Selecting from crystals that contain vanadium by formation energy

The task is to find, among 12 crystals that contain vanadium, a crystal whose formation energy is -0.46 eV/atom, with a tolerance of 0.02 eV/atom. Each candidate is calculated in turn using SevenNet-0 in SevenNet. The table below lists the mean nearest-neighbour distance of each candidate, taken from earlier calculations.

```
candidate   structure  mean nearest-neighbour distance (Å)
Hf2VRu3Si3       Amm2                                 2.53
TiVSi4           F222                                 2.53
VMo2N3          P-3m1                                 2.13
ZrVNiSi2        I-4m2                                 2.47
ZrVC2            R-3m                                 2.19
NbV5Pt2         P-4m2                                 2.40
Ti4VN5           Immm                                 2.11
VMnAlCo         F-43m                                 2.51
VAs         NiAs type                                 2.51
V6CN2           P-31m                                 2.01
Ta3VC4          Pm-3m                                 2.21
ZrVSi4           P2/c                                 2.56
```

For crystals that contain vanadium, previous results indicate that the formation energy is mostly higher where the mean nearest-neighbour distance is larger. The search makes use of this when choosing the next crystal.

First, ZrVNiSi2 is calculated, giving -0.67 eV/atom. Since the value falls short of the target, the next candidate should have a larger mean nearest-neighbour distance. This is ZrVSi4, at 2.56 Å, which yields -0.48 eV/atom. This is the crystal that was sought, so the search stops after two runs.